Among 10 crystals of space group P3m1, we search for one with a density of 5.714 g/cm³ within 0.300 g/cm³. Candidates are computed one by one using PBEsol in CP2K. Known values of mean atomic mass for all candidates are given in the following table.

| candidate | mean atomic mass (u) |
|---|---|
| NbSiSnC | 62.93 |
| Al2InSb2As | 81.20 |
| Zn4TeSeS2 | 66.53 |
| NiPtIr2 | 159.55 |
| Cd3TeSe2 | 103.80 |
| ZrHf3Nb2N6 | 74.71 |
| GaAlSb2 | 85.06 |
| CoNi3GePb | 85.81 |
| Ta2Cu3Ag | 110.07 |
| HfAl2W3C2 | 101.00 |

Earlier results for crystals of space group P3m1 indicate that those with a higher mean atomic mass mostly have a higher density, which is used to guide the search.

Starting with Ta2Cu3Ag yields 12.353 g/cm³.

A lower mean atomic mass is needed, and ZrHf3Nb2N6 (74.71 u) is calculated next, returning 11.069 g/cm³.

Since the value is too high, NbSiSnC is tried next, having a lower mean atomic mass of 62.93 u. It yields 5.653 g/cm³.

Matching the target of 5.714 g/cm³, this crystal is the one sought, found after three runs.